Exercise: setting the lattice parameter a of La4B2N5 (C2/m) by changing the share of N replaced by O

The goal is to find the share of N replaced by O that brings the lattice parameter a of La4B2N5 (C2/m) to 12.4116 Å, with a tolerance of 0.0200 Å. Each run is a PBEsol calculation in SIESTA. The available runs cover 0, 40, 60, 80 and 100 %, and no other settings.

At 0 %, the first calculation gives 12.5655 Å. With 40 %, the next run gives 12.4097 Å. This is the only direction left, because the first run used the last setting at one end of the range and its value was too high. We are within the tolerance now, so the search stops here after two runs. By interpolation, the setting for exactly 12.4116 Å is about 39.5 %.